## A screen of crystals that contain cadmium by minimum direct gap

To find which of 9 crystals that contain cadmium reached a minimum direct gap of 3.92 eV, within 0.10 eV, candidates were calculated singly with G0W0@PBE in VASP. The calculations started from structures that had already been relaxed with PBE+D3(BJ). The table gives the mean atomic mass of each candidate, known in advance.

```
candidate	structure	mean atomic mass (u)
CdS	wurtzite	72.23
CdS	zinc blende	72.23
CdCl2	P-4m2	61.10
CdCl2	fluorite	61.10
CdH2O2	P-3m1	29.28
CdF2	rutile	50.14
CdCl2	R-3m	61.10
CdSnS2	R3m	73.81
CdCl2	CdI2 type	61.10
```

Among crystals that contain cadmium, a higher mean atomic mass had mostly gone together with a smaller minimum direct gap in earlier results. The search made use of this.

CdS (zinc blende) was calculated first. Its minimum direct gap came to 1.88 eV.

With the result too low, the next pick was CdCl2 (fluorite), whose mean atomic mass was lower at 61.10 u. It gave 3.93 eV.

With that result, the search had found its crystal after two runs.